Which biaxial strain in the (001) plane yields a strain normal to the plane of -0.69 % (within 0.10 %) for Si5Sn (P2_1/m)? We answer with GFN1-xTB calculations in tblite 0.8.0. Only -2, -1, +1 and +2 % are available as settings for the runs.

We begin with -2 %. The result is 1.65 %. We know that a crystal that is stretched in a plane usually gets thinner across it. With the current value too high, this points to -1 %, which yields 0.79 %. The last two runs, joined by a straight line, reach the target near +0.7 %. The run at +1 %, the nearest setting, returns -0.71 %. The result meets the target -0.69 % within the tolerance, and we stop here after three runs.